# Locating a crystal with a given lattice parameter a among crystals with the fluorite structure

The task is to find, among 11 crystals with the fluorite structure, one with a lattice parameter a of 6.39 Å within 0.04 Å. Candidates are calculated one after another using MS2 in GPAW.

We already know the mean atomic mass of all the candidates. The values are listed below.

```
candidate,mean atomic mass (u)
CoSi2,38
GeF2,37
CuSn2,100
BaF2,58
SnF2,52
SrF2,42
PbF2,82
LiAl2,20
ZrS2,52
ZrO2,41
CaF2,26
```

For crystals with the fluorite structure, previous calculations suggest that the mean atomic mass and the lattice parameter a tend to rise together. We choose the next candidate on that basis.

Our first candidate, CaF2, gives 5.46 Å.

Too low. A higher mean atomic mass should help, so PbF2 is next, with a mean atomic mass of 82 u. It gives 5.91 Å.

The result is below the target, so we move to a crystal with a higher mean atomic mass. We choose CuSn2 (100 u), which gives 6.37 Å.

That is within the tolerance, so the search ends here after three runs.